To find which of 12 crystals that contain hafnium reached a net spin moment per atom of 0.139 μB, within 0.030 μB, candidates were calculated singly with PBE in VASP. Previous calculations supplied the starting point, namely the mean nearest-neighbour distance of each candidate, listed here.

```
candidate,structure,mean nearest-neighbour distance (Å)
HfCoO3,R3c,2.041
HfCo3P2,P6/mmm,2.348
Hf2VWO8,C2/m,2.002
MgHfFe2Pt2,Imm2,2.620
SrEuHfSnO6,F-43m,2.231
HfVSi,half-Heusler,2.667
Sr2HfMnO6,P4/mmm,2.113
HfMoSe4,P4/mmm,2.766
SrHfTi2O6,R32,2.025
HfCo2Pt2,I4/mmm,2.577
Hf2CoNi3Si4,C222,2.381
HfCrWC3,P3m1,2.164
```

Among crystals that contain hafnium, a larger mean nearest-neighbour distance had mostly gone together with a larger net spin moment per atom in earlier results. The search made use of this.

The first candidate was HfCo2Pt2, with a net spin moment per atom of 0.669 μB. With the result too high, the next pick was HfCrWC3, whose mean nearest-neighbour distance was smaller at 2.164 Å. It gave 0.322 μB. Since the value was above the target, SrHfTi2O6 was tried next, with a smaller mean nearest-neighbour distance of 2.025 Å. The result was 0.158 μB. This was the crystal in question, since its value lay within the tolerance of the target.